Looking for the pressure that gives HfSnSO2 (P4/mmm) a minimum direct gap of 1.380 eV (within 0.010 eV). Using GLLB-SC in GPAW. Structures were relaxed beforehand with a different method, r2SCAN. We can compute at 0, 2, 4 and 6 GPa and at no other settings.

Run 1, at 0 GPa, gives 1.445 eV. The value from the first run was too high. That run was already at an end of the available settings. So the search moves to the one side left. Next is 2 GPa, with 1.379 eV. Close enough to 1.380 eV. Search done after two runs.